### How to tune the density of Al7Cu (C2/m) through the biaxial strain in the (001) plane

Here we search for the biaxial strain in the (001) plane that gives Al7Cu (C2/m) a density of 3.470 g/cm³, to within 0.006 g/cm³. The calculations are done with PBEsol, using VASP 6.6.1. Only the following settings are open to us for calculations: -3.6, -2.4, -1.2 and 0 %. Any answer must come from one of these.

The first run, at -1.2 %, gives 3.439 g/cm³.

Let us use what we know from physics. The current value is too low, and stretching a crystal usually lowers its density. That points us toward -3.6 %, and the calculation gives 3.513 g/cm³.

The last two runs define a straight line, and that line reaches the target near -2.2 %. The closest setting on offer is -2.4 %. It gives 3.473 g/cm³.

We have reached 3.470 g/cm³ within the tolerance, and the search ends here.